Screening of crystals that contain calcium by shear modulus

Of 9 crystals that contain calcium, the one whose shear modulus equals 10.7 GPa to within 1.0 GPa is to be identified. Calculations are done singly, with PBE using SIESTA.

The candidates and their formation energy, as obtained in earlier calculations, are as follows.

\begin{tabular}{lrr}
\hline
candidate & structure & formation energy (eV/atom) \\
\hline
Ca4Li2CdAg & R-3m & -0.19 \\
Ca3P4 & Fdd2 & -1.03 \\
Sr3Ca4La & Im-3m & 0.03 \\
CaZnO2 & P-6m2 & -2.12 \\
Ca2AsH & P4/mmm & -0.98 \\
CaMn2AsP & P3m1 & -0.67 \\
CaSc2CO2 & I4/mmm & -2.09 \\
SrCa4La3 & Im-3m & 0.07 \\
CaLiAlAg & F-43m & -0.20 \\
\hline
\end{tabular}

Among crystals that contain calcium, a higher formation energy has in earlier results mostly gone with a lower shear modulus, and the selection is made accordingly.

The first calculation, for CaZnO2, yielded 37.3 GPa.

The result exceeds the target. The next candidate is therefore CaLiAlAg, whose formation energy is higher at -0.20 eV/atom. Its result was 11.1 GPa.

This identifies the crystal in question, and no further candidates were examined.